Target: an elastic constant C44 of 36.12 GPa, within 2.00 GPa, among 10 crystals of space group Pm-3. Each candidate is calculated in turn using SevenNet-0 in SevenNet. Earlier calculations supply the mean nearest-neighbour distance for the candidates, tabulated here.

```json
[
  {"candidate": "V6GeSn", "mean nearest-neighbour distance (Å)": 2.40},
  {"candidate": "Zr6ZnPd", "mean nearest-neighbour distance (Å)": 2.83},
  {"candidate": "V6SnPb", "mean nearest-neighbour distance (Å)": 2.55},
  {"candidate": "Zr6ZnCo", "mean nearest-neighbour distance (Å)": 2.76},
  {"candidate": "V6SiSn", "mean nearest-neighbour distance (Å)": 2.36},
  {"candidate": "Nb6GaPb", "mean nearest-neighbour distance (Å)": 2.65},
  {"candidate": "Zr6ZnPt", "mean nearest-neighbour distance (Å)": 2.81},
  {"candidate": "V6SnSb", "mean nearest-neighbour distance (Å)": 2.49},
  {"candidate": "AlPtMo6", "mean nearest-neighbour distance (Å)": 2.56},
  {"candidate": "Nb6GaPt", "mean nearest-neighbour distance (Å)": 2.67}
]
```

Earlier results suggest that, within crystals of space group Pm-3, the elastic constant C44 is mostly lower where the mean nearest-neighbour distance is larger. This informs the next choice.

First comes AlPtMo6. Its elastic constant C44 is 55.73 GPa. The last result is too high, so a crystal with a larger mean nearest-neighbour distance comes next: Zr6ZnCo, at 2.76 Å. It gives 14.00 GPa. The straight line through the two latest results meets the target at a mean nearest-neighbour distance near 2.65 Å. The next candidate, Nb6GaPb (2.65 Å), returns 40.57 GPa. A linear estimate from the last two results places the target near a mean nearest-neighbour distance of 2.67 Å. The closest remaining candidate is Nb6GaPt, at 2.67 Å, which gives 38.06 GPa. Close enough to 36.12 GPa, so this crystal is the one looked for.